For GaCuO2 (P6_3/mmc), the maximum zone-centre phonon frequency without LO shift is to reach 683.02 cm⁻¹, within 0.40 cm⁻¹. The biaxial strain in the (0001) plane needed for this is found with MACE-MPA-0+D3(BJ) calculations in MACE 0.3.16. The calculations cover only the settings -0.8, 0, +0.8 and +1.6 %.

The first run, at 0 %, gives 685.75 cm⁻¹. The value is too high. The direction is not yet known. A second run at +0.8 % gives 682.86 cm⁻¹. This is within the tolerance. The search ends here. Interpolating between the runs gives about +0.756 % for exactly 683.02 cm⁻¹.